Which of 10 films that contain potassium has an ionisation energy of 4.6 eV, within 0.2 eV? The ionisation energy is calculated with PBEsol in VASP, one candidate at a time.

Earlier calculations give the band gap for every candidate, as listed below.

```
candidate,crystal structure,film,band gap (eV)
KCaCO3F(11-20),–,"8 Å, O at the surface",4.00
KMgNiIO6(11-20),P312,10.4 Å,0.45
CsKSiF6(110),F-43m,9.1 Å,6.62
KMgBi(100),P4/nmm,9.7 Å,0.50
KCdSb(100),P4/nmm,14.4 Å,0.39
KAgO2(010),P2_1/c,7.4 Å,0.31
KNaSe(110),half-Heusler,12.9 Å,1.82
KBrO4(001),I4_1/a,6.5 Å,3.40
KInS2(110),I-42d,5.1 Å,2.80
KLaTiO4(100),P4/nmm,9.5 Å,2.52
```

Earlier results for films that contain potassium show that those with a larger band gap mostly have a higher ionisation energy. This trend guided the choice of candidates.

The search starts with KCaCO3F(11-20), which gives 5.8 eV. With the value too high, the next candidate is KLaTiO4(100), with a smaller band gap (2.52 eV). It yields 4.5 eV. This is the crystal sought. The search took two runs.